# Control of the biaxial strain in the (0001) plane to set the band gap of MnGeO3 (R-3)

Objective: the biaxial strain in the (0001) plane at which MnGeO3 (R-3) has a band gap of 2.074 eV, to within 0.009 eV. Method: r2SCAN+rVV10 as implemented in VASP 6.6.1. Geometries were taken from a preceding r2SCAN relaxation. Calculations are available only at the following settings: -1.5, -1, -0.5 and 0 %.

The first run, at 0 %, gives 2.014 eV.

An extreme setting was tried first. Its result was too low, which leaves only the settings on one side of it. Of these, −1 % is run next and gives 2.135 eV.

From a straight line through the last two runs, the target lies at about −0.50 %. The run at −0.5 %, the closest available setting, gives 2.076 eV.

This meets the target of 2.074 eV within tolerance, and the search stops.